This report tracks a search among 11 crystals of space group Cm for a formation energy of −1.6559 eV/atom within 0.0700 eV/atom, using PBE in VASP 6.6.1, one candidate per run. Known volume per atom of the candidates, from earlier calculations:

\begin{tabular}{lr}
\hline
candidate & volume per atom (Å³) \\
\hline
Ge2BiSb3Te8 & 31.2 \\
GePb4C3 & 21.3 \\
Zn3Ga2GeO8 & 11.2 \\
Zn3CdHg2S6 & 23.3 \\
MgZn5O6 & 12.4 \\
Mg2CuGeO4 & 10.7 \\
AlIn3Sb4 & 34.8 \\
Al6Ga2SbP7 & 21.9 \\
VMn2BiO7 & 12.6 \\
AlGaSbAs & 26.7 \\
Al8SiGe2C3 & 16.2 \\
\hline
\end{tabular}

Earlier results for crystals of space group Cm show that those with a larger volume per atom mostly have a higher formation energy. This guides the choice.

Starting with Zn3Ga2GeO8, we obtain a formation energy of −1.5620 eV/atom. The result is above the target, so the next candidate has a smaller volume per atom. Mg2CuGeO4, at 10.7 Å³, gives −1.6708 eV/atom. Mg2CuGeO4 gives −1.6708 eV/atom, which meets the target of −1.6559 eV/atom. Total: two runs.